Crystals that contain gallium screened for a given mean nearest-neighbour distance

The question was which of 9 crystals that contain gallium would give a mean nearest-neighbour distance of 2.5883 Å, with a tolerance of 0.0200 Å. Candidates were calculated one after the other with PBEsol in VASP.

The table below gives the mean atomic mass of every candidate, which was known beforehand.

| candidate | structure | mean atomic mass (u) |
|---|---|---|
| Al2GaIn2Sb3As2 | Pm | 86.8 |
| Ga3Co2Ir | P4/mmm | 86.5 |
| MgAlGaSe4 | I-4 | 62.4 |
| GaIn2Sb3 | Pm | 110.8 |
| Na2AlGaO4 | Pc | 25.8 |
| Ga2In2Sb3P | R3m | 95.7 |
| Na3LiGa4S8 | P-4 | 38.2 |
| ScGaN2 | C2/m | 35.7 |
| MnGa | P4/mmm | 62.3 |

We used a trend seen in earlier results for crystals that contain gallium: a higher mean atomic mass mostly went with a larger mean nearest-neighbour distance.

First, Na2AlGaO4 was calculated, giving a mean nearest-neighbour distance of 1.9217 Å. Since the value was too low, the next candidate had a higher mean atomic mass. This was Ga2In2Sb3P, with a mean atomic mass of 95.7 u, and it gave 2.6227 Å. Drawing a straight line through the last two results gave a mean atomic mass of about 92.3 u for the target. We chose Al2GaIn2Sb3As2, whose mean atomic mass of 86.8 u was nearest among those left, and obtained 2.5969 Å. With this result close enough to 2.5883 Å, the search among the crystals was complete.